The aim is a mean nearest-neighbour distance of 2.502 Å for PtGe2 (Pnnm), within 0.003 Å, by changing the biaxial strain in the (001) plane. Each setting was calculated with PET-MAD-S 1.6, using UPET. Since the calculations can only be done at -2, -1, 0, +1 and +2 %, the question really comes down to which of these settings gets closest.

I started at 0 %, which gives 2.509 Å.
The current result is too high, and stretching a crystal usually moves its atoms apart. Putting those two together, the next setting to try was -2 %. It gave 2.488 Å.
The last two points, joined by a straight line, hit the target at about -0.7 %. The nearest setting to that is -1 %, which comes out at 2.496 Å.
Between -1 % and 0 % there is no setting left to try, and neither result is within the tolerance of the target. The target, 2.502 Å, lies between them. The nearest result is that of -1 %, 2.496 Å, and a linear interpolation puts the crossing at about -0.5 %.